Search among films with (100) faces that contain silicon for a specified value of the work function

The task is to identify which of 16 films with (100) faces that contain silicon has a work function of 4.881 eV within 0.040 eV. Candidates are calculated one after another with PBEsol, using the unnamed plane-wave code. The following table lists the mean nearest-neighbour distance of the candidates as determined in earlier calculations.

```
candidate          crystal structure                     film  mean nearest-neighbour distance (Å)
TiTaSi2Ge2(100)                   C2                    8.5 Å                               2.5551
HfSi2Ge2SnN8(100)                  –  14 Å, Hf at the surface                               1.8068
VReSi4(100)                        –   8 Å, Si at the surface                               2.5027
Pt4Si2GeSn(100)                    –   7 Å, Sn at the surface                               2.4277
TaW2Si6(100)                    C2/m                   11.9 Å                               2.5659
HfNi2Si2(100)                 I4/mmm                    3.7 Å                               2.3102
ZrPtSi2(100)                  Pmn2_1                    8.1 Å                               2.5261
TiPt4Si2Ge(100)                    –   7 Å, Ti at the surface                               2.4254
LaRhSi3(100)                    I4mm                   12.7 Å                               2.5045
NiPtSi(100)                    I-4m2                    5.8 Å                               2.3294
CoPtSi2(100)                  Pmn2_1                    5.1 Å                               2.2578
W2MoSi4Ge2(100)                 Fmm2                    9.2 Å                               2.5410
HfNiSi2(100)                  Pmn2_1                    3.8 Å                               2.3855
YCuAuSi2(100)                      –   8 Å, Au at the surface                               2.4644
TiSi(100)                       Cmmm                    5.4 Å                               2.6350
ThRhSi3(100)                    I4mm                    8.5 Å                               2.4917
```

In earlier results for films with (100) faces that contain silicon, the mean nearest-neighbour distance and the work function mostly change in opposite directions. This relation, limited to films with (100) faces that contain silicon, served as a guide in the search. The first candidate is W2MoSi4Ge2(100), for which a work function of 4.463 eV is obtained. This result is too low, so a crystal with a smaller mean nearest-neighbour distance is taken next: CoPtSi2(100), with a mean nearest-neighbour distance of 2.2578 Å. It gives 4.871 eV. As this value lies within the tolerance of the target, the search among the crystals was concluded with this candidate.